# Identifying one of the crystals that contain germanium with a specified band gap

This entry records a search among 8 crystals that contain germanium for one with a band gap of 0.9 eV, to within 0.1 eV. Candidates are calculated one after another using mBJ in VASP. Structural relaxation was carried out separately, with PBE, before the present calculations.

The mean atomic mass of each candidate, known beforehand, is given in the table below.

```
candidate   structure  mean atomic mass (u)
TiCd2GeO6          R3                  44.1
Zr3Si2GeN8         Pm                  36.8
GeSn3O8          Pmmm                  46.4
SiGeO4        P-42_1m                  27.5
GaAuGeSe4         I-4                  93.6
GeCO4              C2                  24.8
SiGePb2O8        C2/m                  53.6
SiGeO4         P2_1/c                  27.5
```

For crystals that contain germanium, previous results indicate that the band gap is mostly smaller when the mean atomic mass is higher. This is used to order the candidates. For SiGeO4 (P2_1/c), the first candidate, the calculation gave 4.5 eV. Too high. Following the rule of thumb, SiGePb2O8 was chosen next for its higher mean atomic mass of 53.6 u, and it gave 0.5 eV. A linear estimate from the last two results placed the target at a mean atomic mass of about 51.0 u. The nearest candidate left was GeSn3O8 (46.4 u), which gave 2.0 eV. After three runs, no crystal meeting the condition has been found. The results and the search rule together place the mean atomic mass of the wanted crystal between 46.4 u and 53.6 u, a range that no remaining candidate occupies. Nearest to the target of 0.9 eV was SiGePb2O8, with 0.5 eV.